The task is to find, among 12 crystals that contain magnesium, one whose band gap is 4.020 eV within 0.100 eV. The band gap comes from PBE calculations in VASP, run for one candidate at a time. The crystal structures were relaxed with r2SCAN beforehand, and these calculations use those geometries. For each candidate the mean atomic mass is already available, as listed here.

| candidate | structure | mean atomic mass (u) |
|---|---|---|
| MgZn8CdSe10 | P3m1 | 72 |
| Mg2ZnCdSe4 | P4/mmm | 68 |
| NaMgAlSe3 | C2/c | 52 |
| MgCd3HgSe5 | Cm | 96 |
| MgZnCd6Hg2Se10 | P1 | 98 |
| MgSiO3 | P2_1/c | 20 |
| MgSb2O6 | P4_2/mnm | 40 |
| MgZn2O3 | I4/mmm | 34 |
| Mg6ZnO7 | R-3m | 23 |
| Mg4ZnO5 | C2/m | 24 |
| MgTi2O5 | Cmcm | 25 |
| CaMgTe4 | P2_1/c | 96 |

The choice follows a trend seen in earlier results for crystals that contain magnesium: those with a higher mean atomic mass mostly have a smaller band gap.

Starting with MgZn8CdSe10, the calculated band gap is 0.991 eV. That is too low, so the next pick has a lower mean atomic mass: Mg6ZnO7, with 23 u. It gives 3.568 eV. Since the value falls short, a candidate with a lower mean atomic mass comes next. That is MgSiO3 (20 u), which gives 4.889 eV. No hit this time. The computed values point to a mean atomic mass between 20 u and 23 u for the crystal we are after, and no remaining candidate sits in that range. Mg6ZnO7 came closest with 3.568 eV.